This example asks at which biaxial strain in the (0001) plane the volume per atom of AlGa2In2P5 (R3m) equals 21.86 Å³, to within 0.06 Å³. We answer it by calculations in VASP with PBEsol. Calculations are available only at the following settings: -3.6, -2.4, -1.2 and 0 %.

The first run, at 0 %, gives 22.24 Å³. The value so far is too high. Since stretching a crystal usually gives it more volume, the next setting should lie on the side this indicates, so we try -1.2 %. It gives 21.85 Å³. The search therefore ends after two runs, since the result is within the tolerance.